# Which of the crystals of 5 elements has the wanted band gap

This part records a search among 11 crystals of 5 elements for a band gap of 0.57 eV, within 0.09 eV. Each candidate was calculated on its own with PBE in Quantum ESPRESSO.

The mean atomic mass of each candidate was already known. I list it below.

```
candidate       structure  mean atomic mass (u)
AlGaIn2As3P           R3m                 72.76
TiTaVWC2               Pm                 81.27
SrLiLaTi3O9          P3m1                 34.74
ZrHfTiNbO8            I-4                 44.87
NaLiTaNbS6             R3                 49.61
MgSc3HfIn3O12          C2                 43.71
YSc2AlIn2N6            Cm                 43.29
RbHf2AlSO5           Pmmm                 58.15
Al5GaIn6As2P10         P1                 56.38
Ba2SrSn4PbO12      I4/mmm                 61.82
Ti3Co2NiSiGe2          Pm                 54.83
```

Among crystals of 5 elements, the earlier calculations mostly pair a higher mean atomic mass with a smaller band gap. I applied this rule only to crystals of 5 elements when choosing the next candidate.

1. I calculated Ti3Co2NiSiGe2 first. The result was 0.00 eV.
2. That is too low, so I moved to a crystal with a lower mean atomic mass: YSc2AlIn2N6, at 43.29 u. It gave 1.67 eV.
3. A straight line through the last two results puts the target at a mean atomic mass of about 50.89 u. Of the candidates left, NaLiTaNbS6 comes nearest with 49.61 u, and it gave 0.94 eV.

After three runs, I stopped the search without a match. Judging from the results so far and the rule that guided the search, the wanted crystal should have a mean atomic mass between 49.61 u and 54.83 u, but none of the untried candidates lies in that range. The closest result was that of NaLiTaNbS6, at 0.94 eV.